Finding the pressure that gave CdPbS2 (P3m1) a set change in volume per atom

Calculations with PBE in VASP were used to find the pressure that brought the change in volume per atom of CdPbS2 (P3m1) to -2.294 %, within 0.300 %. The runs were limited to 1, 2, 3 and 4 GPa. No other settings were possible.

Run 1 was made at 2 GPa and gave -4.631 %. Since the value was too low and one run gave no direction, the next run was placed at 3 GPa. Result: -6.598 %. Fitting a straight line to the last two runs gave about 0.8 GPa. The closest setting on hand, 1 GPa, was run next and gave -2.443 %. The search ended here, since the result was inside the tolerance. Total: three runs.